The question here is at which biaxial strain in the (0001) plane the mean nearest-neighbour distance of NbAlN2 (P-3m1) reaches 2.1161 Å, within 0.0030 Å. We answer it with PBE calculations in CP2K 2026.2. The available settings are limited to -2.4, -1.2, 0, +1.2 and +2.4 %.

Our first try is at +2.4 %, which gives 2.1287 Å. Our current value is too high, and stretching a crystal usually moves its atoms apart. The search therefore moves to 0 %, which gives 2.1002 Å. From a straight line through the previous two runs, the estimate is about +1.3 %. The next run is at +1.2 %, as near to it as we can get, giving 2.1144 Å. This is close enough to the target, and no further runs are needed.